Finding a suitable ionisation energy among films with (11-20) faces

Among 12 films with (11-20) faces, we search for one whose ionisation energy equals 3.9 eV to within 0.1 eV. Each candidate is calculated in turn with PBEsol in VASP. All calculations start from crystal structures that were first relaxed with r2SCAN. Earlier calculations provide the band gap for all of the candidates, summarised in the table that follows.

```
candidate          crystal structure             film  band gap (eV)
CdSiSbN(11-20)                  P3m1            3.9 Å           1.64
Si2GeSn(11-20)                  P3m1  4.1 Å, H-capped           2.41
Ge2SnTe2Se(11-20)               P3m1            8.4 Å           0.74
SrGaSiH(11-20)                  P3m1            8.4 Å           0.50
BaCd2P2(11-20)                 P-3m1            6.7 Å           0.50
Y2ScAlO6(11-20)                P-6m2            7.1 Å           3.21
Rb2PtC2(11-20)                 P-3m1           11.0 Å           0.81
MgCdSe2(11-20)                   R3m            6.5 Å           1.98
MgO(11-20)                  wurtzite            9.9 Å           3.13
CsGeCl3(11-20)                   R3m           11.6 Å           2.69
PbSbAsO6(11-20)                 P312            7.8 Å           2.60
AlBPN(11-20)                    P3m1            6.3 Å           1.84
```

For films with (11-20) faces, earlier results indicate that the ionisation energy is mostly higher where the band gap is larger. This relation helps in choosing which candidate to try. The first candidate is PbSbAsO6(11-20), and its ionisation energy comes out as 7.2 eV. Being above the target, this result leads us to BaCd2P2(11-20), which has a smaller band gap of 0.50 eV. The calculation returns 3.9 eV. That crystal meets the target within the tolerance, so the search concludes here, having taken two runs.